Which of 12 crystals that contain aluminium has a minimum direct gap of 3.122 eV, within 0.100 eV? The minimum direct gap is calculated with PBEsol in the unnamed plane-wave code, one candidate at a time. Values of the mean nearest-neighbour distance from earlier calculations are given below for all candidates.

```
candidate	mean nearest-neighbour distance (Å)
Al3Ga2P5 (I-4m2)	2.3632
AlBAs2 (Cm)	2.1730
Al3InO6 (R-3)	1.8947
Ba2NbAlO6 (P4/mmm)	2.1252
AlIn2SbP2 (P3m1)	2.5009
GaAl3N4 (R3m)	1.8987
Al2Cu2Te3S (C2)	2.3874
Ga3AlAs4 (P3m1)	2.4492
AlN (NiAs type)	2.0383
Al5InP6 (C222)	2.3816
AlGaAu2S4 (I-4)	2.3251
AlIn2As3 (P3m1)	2.5400
```

Previous results for crystals that contain aluminium relate the two properties. Those with a larger mean nearest-neighbour distance mostly have a smaller minimum direct gap, and this directs the choice.

The calculation for Al2Cu2Te3S, the first candidate, yields 0.994 eV.

Since the value is too low, the search moves to a smaller mean nearest-neighbour distance. Ba2NbAlO6, with 2.1252 Å, gives 0.795 eV.

The result for Ba2NbAlO6 moved away from the target, against the rule of thumb. The mean nearest-neighbour distance is evidently not all that counts. The search continues. To raise the value, a candidate with a smaller mean nearest-neighbour distance is taken: Al3InO6, at 1.8947 Å. The result is 3.872 eV.

A linear estimate places the target at a mean nearest-neighbour distance of about 1.9509 Å. Among those not yet calculated, GaAl3N4 comes closest with 1.8987 Å. It yields 3.056 eV.

GaAl3N4 gives 3.056 eV and satisfies the requirement. In total, four runs were made.